The minimum direct gap of crystals that contain boron: a screening for a specified value

From a set of 13 crystals that contain boron, a crystal with a minimum direct gap of 10.633 eV, within 0.100 eV, is to be found. For this, HSE06@PBE calculations in GPAW are carried out on one candidate after another. The crystal structures had been relaxed with rev-vdW-DF2 beforehand. For all candidates, the mean atomic mass is available beforehand, as listed below.

```
candidate,mean atomic mass (u)
B2SeC (R3m),28.2
AlGa3B2N6 (Amm2),28.5
BSbN2 (Amm2),40.1
InBN2 (Amm2),38.4
BN (zinc blende),12.4
AlBN2 (Cmm2),16.5
GaB5P2N4 (Cm),20.1
GaB3As2N2 (Pmm2),35.0
Y2GaBN4 (Pmm2),39.3
InB3N4 (C2/m),25.4
GaB3PN3 (Pmm2),21.9
AlB5P2N4 (Cm),16.6
GaInBN3 (Cmcm),39.6
```

The choice of the next candidate is guided by earlier results for crystals that contain boron, in which a higher mean atomic mass is mostly accompanied by a smaller minimum direct gap.

The search starts with AlGa3B2N6, for which the calculation gives 3.301 eV. This is below the target, so a crystal with a lower mean atomic mass is taken next. The choice is BN, whose mean atomic mass is 12.4 u, and it gives 10.581 eV. With this result inside the tolerance, the search identifies this crystal as the one sought.